The aim of this search is to find the biaxial strain in the (0001) plane at which the volume per atom of AlCu (R-3m) reaches 13.120 Å³, within 0.040 Å³. Each setting is checked by a calculation with PBEsol in Quantum ESPRESSO. Calculations are limited to a fixed set of settings, namely -3, -2, -1 and 0 %.

At -2 %, the starting point, the result is 12.836 Å³.

The value obtained so far is too low. Because stretching a crystal usually gives it more volume, the search moves to -1 %, which gives 13.035 Å³.

The last step moved the value in the right direction but not far enough, so the next run goes further, to 0 %, and gives 13.236 Å³.

Because the results for the neighbouring settings -1 % and 0 % bracket the target of 13.120 Å³ without either lying within the tolerance, no setting is selected. The nearer one is -1 %, which gives 13.035 Å³. A straight line through both results meets the target at approximately -0.6 %.